The aim is the strain along [100] under uniaxial stress that brings the density of Ba2HfTiO6 (P4/mmm) to 7.19 g/cm³ within 0.01 g/cm³. The calculations use PBE in VASP. Calculations are available only at -3, -2, -1 and 0 %.

Starting at 0 %, we obtain 7.08 g/cm³.

The value so far is too low. Since stretching a crystal usually lowers its density, the next run used -1 %, which gave 7.11 g/cm³.

A straight line through the last two runs reaches the target at about -3.7 %. The nearest available setting, -3 %, gives 7.19 g/cm³.

With this, the search for 7.19 g/cm³ is complete after three runs.